I want to find the pressure at which ZrHf2Se6 (P-31m) has a lattice parameter a of 6.4601 Å, within 0.0090 Å. For this, I run PET-MAD-S 1.6+D3(BJ) calculations in UPET. I can run the calculations only at the following settings: 0, 1.5, 3 and 6 GPa.

I start at 0 GPa. The result is 6.5045 Å. The result so far is too high. Since pressure usually shortens the lattice parameters, I move to 3 GPa, which gives 6.4107 Å. The linear estimate from the last two runs is about 1.4 GPa. The closest setting is 1.5 GPa. It gives 6.4553 Å. With this the target is met, and I close the search after three runs.